Which share of Ge replaced by Si gives HfRhGe (P-62m) a lattice parameter a of 6.471 Å? A deviation of up to 0.010 Å is accepted. The lattice parameter a is calculated with r2SCAN in VASP. Only 0, 33.3, 66.7 and 100 % are open to calculation.

At 100 %, the result is 6.444 Å.
The result is too low, and the first run sat at the edge of the range. So only one direction is left. Running 33.3 % gives 6.517 Å.
The linear estimate from the last two runs is about 75 %. We take 66.7 %, the nearest available, and obtain 6.511 Å.
Between 66.7 % and 100 % there is no further setting to try. Their results enclose 6.471 Å but lie outside the tolerance. 100 % comes closest, with 6.444 Å. Interpolating gives roughly 87 %.

The runs, in the order they were carried out, are collected here.

| share replaced (%) | a (Å) |
|---|---|
| 100 | 6.444 |
| 33.3 | 6.517 |
| 66.7 | 6.511 |